**The maximum atomic spin moment of single layers: a targeted search**

Which of 9 single layers has a maximum atomic spin moment of 1.217 μB, within 0.020 μB? The candidates are calculated one by one with r2SCAN in VASP. The calculations were performed on structures relaxed beforehand with PBE.

Earlier calculations provide the density of states near the Fermi level for each candidate, as given in the following table.

| candidate | DOS within 0.2 eV of the Fermi level (states/eV per atom) |
|---|---|
| ZrTiVS6 | 0.342 |
| ZrVSe4 | 0.301 |
| Ti2ReSn2Se10 | 0.350 |
| ZrTiMoS6 | 0.307 |
| HfVSe3S | 0.258 |
| V2SnS6 | 0.581 |
| VPt2Te6 | 0.333 |
| VSnSe4 | 0.363 |
| VPt2Se6 | 0.325 |

Earlier results for single layers show that those with a higher density of states near the Fermi level mostly have a smaller maximum atomic spin moment. This guides the choice of candidates.

The search begins with VSnSe4, which gives 1.313 μB. As the value exceeds the target, the next candidate is chosen with a higher density of states near the Fermi level. This is V2SnS6 (0.581 states/eV per atom), which yields 1.206 μB. This crystal is the one looked for, and no further candidates need to be examined.